**Screening crystals of space group Cm that contain nitrogen for a given longitudinal speed of sound**

Question: which of 11 crystals of space group Cm that contain nitrogen reaches a longitudinal speed of sound of 7.565 km/s, within 0.060 km/s? Candidates are taken one by one and calculated with PET-OMAD-S in UPET 0.3.1. For every candidate the mean atomic mass is known in advance. It is given in the table below.

| candidate | mean atomic mass (u) |
|---|---|
| B2PN | 16.65 |
| TiWN | 81.90 |
| YSc3Al2N6 | 30.15 |
| YSc3GaInN6 | 41.03 |
| YAlInN3 | 45.45 |
| Al3GaIn2N6 | 38.70 |
| GaInN2 | 53.14 |
| YScIn2N4 | 52.44 |
| YAl2In3N6 | 47.61 |
| Al3Ga3As2N4 | 41.33 |
| Sc3Al2InN6 | 32.31 |

In previous results for crystals of space group Cm that contain nitrogen, the longitudinal speed of sound is mostly lower when the mean atomic mass is higher. That trend guides which candidate to try.

The search begins with B2PN, whose longitudinal speed of sound is 11.997 km/s.

Above the target. Next is GaInN2, with a mean atomic mass of 53.14 u, which is higher. The calculation gives 6.097 km/s.

The linear estimate from the last two results is a mean atomic mass of about 44.06 u. The closest remaining candidate is YAlInN3 (45.45 u). It gives 6.083 km/s.

Against expectation, the result for YAlInN3 is further off. So more than the mean atomic mass matters, and we keep searching. Since the value lies below the target, we take YSc3Al2N6, whose mean atomic mass is lower at 30.15 u. Its result is 7.529 km/s.

So this crystal meets the target 7.565 km/s, and no further candidates need to be checked.